Among 14 crystals of space group Pm-3m, the aim is to find one with a longitudinal speed of sound of 1.961 km/s, within 0.200 km/s, by calculating the longitudinal speed of sound with PET-OMAD-S in UPET for one candidate after another.

Values of the mean nearest-neighbour distance for all candidates are available from earlier calculations and appear below.

```
candidate  mean nearest-neighbour distance (Å)
Sc4Se3S                                   2.67
K4ClF3                                    2.83
Cs3KI4                                    3.76
CsK3I4                                    3.61
TiNb3C4                                   2.21
Hf3NbC4                                   2.28
AlIn3N4                                   2.27
NaLi3H4                                   2.13
Y3TiN4                                    2.36
La4SeS3                                   2.93
Y4Se3S                                    2.81
Lu3InC                                    2.56
Hf3TiN4                                   2.22
La4Se3S                                   2.99
```

Earlier results for crystals of space group Pm-3m show that those with a larger mean nearest-neighbour distance mostly have a lower longitudinal speed of sound, which guides the choice among these candidates.

The first candidate is Lu3InC, and its longitudinal speed of sound comes out as 4.137 km/s.

Since the result is too high, the next candidate has a larger mean nearest-neighbour distance. This is La4SeS3, at 2.93 Å, and it gives 4.826 km/s.

Against expectation, La4SeS3 led away from the target, so factors besides the mean nearest-neighbour distance matter. The search continues nonetheless. With the result above the target, CsK3I4 is chosen for its larger mean nearest-neighbour distance of 3.61 Å. It gives 2.350 km/s.

Taking a straight line through the last two results, a mean nearest-neighbour distance of about 3.72 Å should meet the target. This makes Cs3KI4, at 3.76 Å, the next choice, and it gives 1.996 km/s.

Since this is within the tolerance of the target value, this crystal is the one that was looked for, found after four runs.